At which biaxial strain in the (0001) plane does the mean nearest-neighbour distance of In6As5P (P3m1) reach 2.607 Å, within 0.001 Å? This is answered here by calculations with GFN1-xTB in tblite. The data set covers the settings -2.4, -1.2, 0, +1.2 and +2.4 % and no others.

We begin at 0 %, where the calculation gives 2.618 Å.
The value so far is too high. Since stretching a crystal usually moves its atoms apart, the next setting to try is -2.4 %, which gives 2.597 Å.
The last two results, joined by a straight line, reach the target at about -1.3 %. Taking the nearest available setting, -1.2 %, gives 2.607 Å.
This is close enough to 2.607 Å to stop, after three runs in total.